Using PBE+D3(BJ) in VASP, we searched for the biaxial strain in the (0001) plane that brings the density of WMoTe2Se2 (P3m1) to 8.51 g/cm³, with a tolerance of 0.02 g/cm³. The set of settings we were able to run comprises 0, +0.75, +1.5 and +2.25 % and nothing else.

The first run, at 0 %, gave 8.77 g/cm³. Since stretching a crystal usually lowers its density, and the value found so far was too high, the search shifted to +1.5 %, where the result was 8.57 g/cm³.

Drawing a straight line through the two most recent results puts the target near +1.95 %. We therefore chose +2.25 %, which is as close as the settings allow, and found 8.47 g/cm³. The search ended without a setting that meets the tolerance. The target of 8.51 g/cm³ lies between the results for the neighbouring settings +1.5 % and +2.25 %, but neither comes close enough, and the nearer of the two is +2.25 % with 8.47 g/cm³. A straight line between the two results reaches the target at about +1.95 %.